Which of 11 crystals that contain gallium has a minimum direct gap of 1.514 eV, within 0.050 eV? The minimum direct gap is calculated for one candidate at a time with PBE+D3(BJ) in GPAW. For every candidate, the mean atomic mass is known in advance:

```json
[
  {"candidate": "Ga4In4Se5S3", "structure": "P3m1", "mean atomic mass (u)": 77},
  {"candidate": "Ga6TeSe3S2", "structure": "P321", "mean atomic mass (u)": 71},
  {"candidate": "Ga4TeSe3", "structure": "P2/m", "mean atomic mass (u)": 80},
  {"candidate": "GaIn3Se4", "structure": "P2_1/m", "mean atomic mass (u)": 91},
  {"candidate": "AlGa2P3", "structure": "P3m1", "mean atomic mass (u)": 43},
  {"candidate": "Ga3AsP2", "structure": "P3m1", "mean atomic mass (u)": 58},
  {"candidate": "YGaSe3", "structure": "P3m1", "mean atomic mass (u)": 79},
  {"candidate": "Ga3In3TeSe5", "structure": "Cm", "mean atomic mass (u)": 90},
  {"candidate": "GaP", "structure": "R-3m", "mean atomic mass (u)": 50},
  {"candidate": "Al2GaSb3", "structure": "I-4m2", "mean atomic mass (u)": 81},
  {"candidate": "GaS", "structure": "P-6m2", "mean atomic mass (u)": 51}
]
```

The choice of candidates is guided by a trend seen in earlier results for crystals that contain gallium: where the mean atomic mass is higher, the minimum direct gap is mostly smaller.

The first candidate is Ga4In4Se5S3, with a minimum direct gap of 0.610 eV. The value is too low. We move to a lower mean atomic mass and take AlGa2P3 (43 u), which gives 1.842 eV. Joining the last two results by a straight line gives a mean atomic mass of roughly 52 u for the target. The nearest candidate left is GaS (51 u), and it gives 1.545 eV. This crystal is the one that was looked for, so the search ends here.